Finding the share of P replaced by As at which Zn3Sn2PbP6 (P-4m2) reaches a target volume per atom

The question is at what share of P replaced by As the volume per atom of Zn3Sn2PbP6 (P-4m2) equals 24.20 Å³, give or take 0.20 Å³. Each run is a PBE calculation in VASP. Keep in mind that runs are restricted to 0, 33.3, 50, 83.3 and 100 %.

The first run, at 33.3 %, gives 24.65 Å³. The value is above the target. To see which way the setting acts, we try 0 % and get 23.67 Å³. The search ends without a match. The target of 24.20 Å³ falls between the results for 0 % and 33.3 %, two neighbouring settings, and neither result is close enough. 33.3 % comes nearest with 24.65 Å³. Interpolating linearly puts the target at about 18 %.